# Which pressure gives ScNbO4 (P-4m2) the required mean nearest-neighbour distance

We search for the pressure that brings the mean nearest-neighbour distance of ScNbO4 (P-4m2) to 1.991 Å within 0.001 Å, using PBEsol in GPAW 26.7.0. We can run calculations only at 0, 5, 10 and 20 GPa.

A first calculation at 0 GPa returns 2.001 Å.

The current result is too high, and pressure usually brings the atoms closer together. The search therefore tries 5 GPa next and obtains 1.996 Å.

The linear estimate from the last two runs puts the target near 10.0 GPa. We run the closest setting, 10 GPa, and get 1.991 Å.

That result meets the tolerance, and the search ends after three runs.